The task is to find, among 11 crystals of space group R-3, a crystal whose band gap is 2.89 eV within 0.20 eV. Each candidate is calculated in turn with AM05, using VASP 6.6.1.

Previous calculations supply the mean nearest-neighbour distance for all candidates. They are collected in the following table.

```
candidate  mean nearest-neighbour distance (Å)
La2MnCoO6                               2.0197
Si                                      2.3554
C                                       1.4950
CaLa2MnO6                               2.0322
CaSnBi2O6                               2.1583
Ge                                      2.4759
AlInB2O6                                1.5162
Ba2TaBiO6                               2.1679
Al2O3                                   1.8552
Ir3RuO8                                 1.9805
Ga2O3                                   1.9193
```

Earlier results for crystals of space group R-3 show that those with a larger mean nearest-neighbour distance mostly have a smaller band gap. This guides the choice of the next candidate. For the first candidate, AlInB2O6, the result is 4.08 eV. Above the target: the next choice is Al2O3, with a larger mean nearest-neighbour distance of 1.8552 Å, giving 5.92 eV. The result for Al2O3 moved away from the target, against the rule of thumb. So the mean nearest-neighbour distance is not all that counts, and the search goes on. To bring the value down, we move to Si, whose mean nearest-neighbour distance of 2.3554 Å is larger. Its result is 0.00 eV. A straight line through the last two results puts the target at a mean nearest-neighbour distance of about 2.1112 Å. Of the remaining candidates, CaSnBi2O6 comes nearest, at 2.1583 Å, and gives 2.81 eV. Its value matches the target of 2.89 eV within the tolerance, so this is the crystal we were looking for.